Problem: at which shear strain between [001] and [010] does the mean nearest-neighbour distance of Fe9CoPt2 (P2/m) reach 2.458 Å, within 0.001 Å? We answer this with PBEsol calculations in the unnamed plane-wave code. Calculations are available only at the following settings: 0, +1.2, +2.4 and +3.6 %.

A first calculation at 0 % returns 2.463 Å.

Here the first result is too high, and it came from an extreme setting. That leaves settings on one side only. Taking +1.2 % next, we obtain 2.458 Å. That value lies close enough to the target of 2.458 Å, and the search stops after two runs.